The task is to find the biaxial strain in the (110) plane at which the band gap of KZnF3 (cubic perovskite) reaches 6.14 eV, within 0.01 eV. HSE06@PBE calculations in GPAW provide the answer. These calculations use structures previously relaxed with PBEsol. We can run calculations only at -1.2, 0, +1.2 and +2.4 %.

Starting at 0 %, the result is 6.29 eV.

With the value too high and only one run done, we test +2.4 % to find the direction. It returns 6.13 eV.

The result lies within the tolerance, which ends the search after two runs.